The question is at which strain along [001] under uniaxial stress the density of BaO2 (I4/mmm) reaches 5.728 g/cm³, within 0.004 g/cm³. I answer it with r2SCAN+D3(BJ)-ATM calculations in the unnamed plane-wave code. Keep in mind that the setup allows -0.75, 0, +0.75 and +1.5 % and nothing else.

My first run is at 0 %. It gives 5.696 g/cm³.

At this point the result is too low, and stretching a crystal usually lowers its density. That points to -0.75 %, and the run there gives 5.725 g/cm³. That is within the tolerance, and the search stops here.